# Tuning the lattice parameter a of BaZrAl2O6 (R32) by pressure

The target is a lattice parameter a of 5.2752 Å for BaZrAl2O6 (R32), with a tolerance of 0.0050 Å. The setting varied is the pressure. Each run uses rigid-ion Morse in LAMMPS. Only the settings 0, 4, 8 and 12 GPa were available for the runs.

Run one is at 0 GPa, with a result of 5.3524 Å. The result so far is too high. It is known that pressure usually shortens the lattice parameters. The next run therefore uses 4 GPa. It gives 5.3199 Å. The last two runs suggest, on a straight line, a setting of about 9.5 GPa. The closest available choice is 8 GPa, which gives 5.2905 Å. The direction was right, but the step was too small. A run at 12 GPa goes further and yields 5.2637 Å. Neither 8 GPa nor 12 GPa gives a result within the tolerance. Their results lie on opposite sides of the target of 5.2752 Å. The closest value is 5.2637 Å, from 12 GPa. Linear interpolation between them gives approximately 10.3 GPa.